## Identifying, among crystals of 5 elements, a crystal with a specified maximum zone-centre phonon frequency without LO shift

To find a crystal with a maximum zone-centre phonon frequency without LO shift of 770.6 cm⁻¹, within 20.0 cm⁻¹, among 12 crystals of 5 elements, the candidates are calculated successively with MACE-MPA-0 in MACE. The candidates, together with their volumes per atom from earlier calculations, are listed below.

| candidate | structure | volume per atom (Å³) |
|---|---|---|
| Ti2MnAl2FeNi2 | P-4m2 | 12.412 |
| Al6Co2NiCuAg2 | Pmm2 | 13.538 |
| YSc3Ga3In2P9 | P31m | 19.148 |
| BaCaYAsO6 | F-43m | 13.649 |
| YSc2GaSiO8 | Cm | 12.165 |
| NaLiLa2Hf4O12 | P1 | 13.273 |
| Sr2ZrNbS2O4 | I4/m | 16.879 |
| MgAl3GaCdO8 | R3m | 10.553 |
| Mg2Pb4TeSe4S | Amm2 | 28.243 |
| BaMgZrTiO6 | F-43m | 13.412 |
| CaFePbBiO6 | F-43m | 13.771 |
| Ba2Sc4ZrTiO12 | Pm | 13.175 |

Previous results for crystals of 5 elements indicate that the maximum zone-centre phonon frequency without LO shift is mostly lower where the volume per atom is larger. This relation informs the selection.

YSc3Ga3In2P9 is calculated first and gives 295.5 cm⁻¹. This result is too low, so a crystal with a smaller volume per atom is taken next: MgAl3GaCdO8, with a volume per atom of 10.553 Å³. It gives 763.5 cm⁻¹. With this value, the crystal meets the target of 770.6 cm⁻¹ and the search is complete after two runs.